## Which of the crystals that contain zinc has the wanted band gap

Among 12 crystals that contain zinc, which one reaches a band gap of 1.297 eV, to within 0.100 eV? Candidates are calculated one by one with HSE06@PBE in GPAW. Before these calculations, all structures were relaxed with PBE.

The mean atomic mass of each candidate is already known and is listed below.

```
candidate           mean atomic mass (u)
Mg3ZnO4 (Imm2)                     25.29
Mg2Zn2Cd2SO5 (Cm)                  43.02
MgZn3O4 (Amm2)                     35.56
MgZn3O4 (Pmm2)                     35.56
Mg2ZnTe2S (P3m1)                   66.88
Mg3Zn5Te8 (Cm)                     88.79
SrZnSn2O6 (P4/mmm)                 48.64
ZnAl4CdO8 (C2/m)                   29.55
MgZnCd2S2O2 (Amm2)                 51.33
MgZn3S4 (P3m1)                     43.59
Zn2CdHg3S6 (P3m1)                  86.44
ZnSiN2 (P3m1)                      30.37
```

For crystals that contain zinc, those whose mean atomic mass is higher have mostly had a band gap that is smaller, according to earlier results. That guides which candidate comes next.

The calculation for SrZnSn2O6, the first candidate, gives 1.728 eV. That is too high, so the next candidate should have a higher mean atomic mass: MgZnCd2S2O2, with 51.33 u. It gives 2.231 eV. The result for MgZnCd2S2O2 goes against the guide, so mean atomic mass cannot be the only factor. The search continues from here. Since the value is too high, a higher mean atomic mass is needed. Mg2ZnTe2S has 66.88 u and gives 1.291 eV. So this is the crystal that fits the target of 1.297 eV. The search ends after three runs.